Goal: a volume per atom of 33.6 Å³ for TaVSe5 (I4mm), within 0.3 Å³, by choosing the pressure. Method: LDA, run in SIESTA 5.4.2. Runs are available only at 0, 1.5, 3 and 6 GPa.

At 0 GPa, the first run yields 35.7 Å³. So far the value is too high. We know that pressure lowers the volume per atom. The search therefore moves to 3 GPa. The result is 33.1 Å³. One result at 0 GPa and one at 3 GPa enclose the target. The next setting, 1.5 GPa, lies in between. It yields 34.5 Å³. The search ends without a match. Settings 1.5 GPa and 3 GPa sit next to each other. Their results enclose 33.6 Å³. Neither is close enough. The best run is 3 GPa, giving 33.1 Å³. A linear estimate places the target at about 2.5 GPa.